### Finding the right biaxial strain in the (001) plane for a target volume per atom of Ni4Hg3Sn3 (P2/m)

Using PBE in VASP 6.6.1, we search for the biaxial strain in the (001) plane that gives Ni4Hg3Sn3 (P2/m) a volume per atom of 18.643 Å³, within a tolerance of 0.030 Å³. In this set of calculations, runs are possible at -1.5, -0.75, 0, +0.75 and +1.5 % and nowhere in between.

We start at 0 % and get 18.473 Å³. We are too low at the moment. Recall that stretching a crystal usually gives it more volume. Following that, we try +1.5 % next, which gives 18.725 Å³. A linear estimate from the last two points puts the target near +1.01 %, so we run at +0.75 %, the closest setting, and get 18.594 Å³. Neither +0.75 % nor +1.5 % gives a result within the tolerance, although the target of 18.643 Å³ lies between them. Of the two, +0.75 % comes closest with 18.594 Å³. Drawing a straight line between the two results, we would reach the target at about +1.03 %.